The search covers 12 crystals that contain aluminium. Target: a formation energy of -0.6219 eV/atom, within 0.0400 eV/atom. Each run is one PBEsol calculation in VASP 6.6.1 for one candidate. Earlier calculations give the volume per atom of each candidate:

\begin{tabular}{lrr}
\hline
candidate & structure & volume per atom (Å³) \\
\hline
Ti2NbAl9 & C2/m & 15.6 \\
Al3Ni2Ru & P4/mmm & 12.3 \\
Zr2AlSb3 & P-4m2 & 22.1 \\
Al3GaAg4Te4Se4 & C2 & 26.9 \\
V2AlBiO8 & P-1 & 11.2 \\
Al6Co2NiRu3 & Cmmm & 12.4 \\
Al4GaAs5 & R3m & 22.9 \\
Hf2AlC & R-3m & 16.2 \\
Sc4Al3GaN8 & Pm & 10.0 \\
Ti2Al6CuPt3 & Cmmm & 14.5 \\
Al3Pt2 & P-3m1 & 15.9 \\
TaAl3Ag2 & P4mm & 16.3 \\
\hline
\end{tabular}

Among crystals that contain aluminium, earlier results link volume per atom and formation energy: those with a larger volume per atom mostly have a higher formation energy. This helps us pick.

The first candidate is Al3GaAg4Te4Se4. Its formation energy comes out at -0.3899 eV/atom.

This is too high. So the next crystal should have a smaller volume per atom. We take Al4GaAs5, with volume per atom 22.9 Å³. It gives -0.4098 eV/atom.

Since the result is too high, we choose a crystal with a smaller volume per atom. This is Zr2AlSb3, at 22.1 Å³. Its result is -0.6333 eV/atom.

So this is the crystal we were looking for.